Aim: the biaxial strain in the (001) plane that brings the in-plane stress of Ca2Cr2O5 (Pbam) to -2.03 GPa, within 0.40 GPa. Method: r2SCAN in the unnamed plane-wave code. The protocol allows runs at -2, -1, +1 and +2 % and at no other settings.

I start at +2 %. The result is 3.83 GPa. The result so far is too high. Since more stretching needs more tensile stress, I move to -1 %, which gives -2.21 GPa. The result lies within the tolerance. I end the search after two runs.